## Setting the entropy at 298 K of Li2S (antifluorite) by share of S replaced by Se

For Li2S (antifluorite), which share of S replaced by Se gives an entropy at 298 K of 22.96 J/(K·mol of atoms) within 0.30 J/(K·mol of atoms)? Calculations with PET-OMAD-S in UPET 0.3.1 answer this. Results can be obtained only for 0, 25, 50, 75 and 100 %.

First run, at 75 %: 24.24 J/(K·mol of atoms). The value is above target. To find the direction, we run at 25 %. Result: 21.46 J/(K·mol of atoms). The last two points, joined by a straight line, hit the target near 52 %. Next run: 50 %. Result: 22.86 J/(K·mol of atoms). The result is close enough to 22.96 J/(K·mol of atoms). The search ends here, after three runs.

The table gives every run described above, in order of execution.

```
share replaced (%)  entropy at 298 K (J/(K·mol of atoms))
75                                                  24.24
25                                                  21.46
50                                                  22.86
```